PBEsol calculations with the unnamed code locate the biaxial strain in the (11-20) plane giving AuSn (NiAs type) a density of 11.57 g/cm³ (tolerance 0.01 g/cm³). The accessible settings are restricted to -1.6, -0.8, 0, +0.8 and +1.6 %.

A first calculation at 0 % yields 11.64 g/cm³.

Because stretching a crystal usually lowers its density, a value that is too high points to +0.8 %. It gives 11.57 g/cm³.

This satisfies the tolerance, and the search is complete after two runs.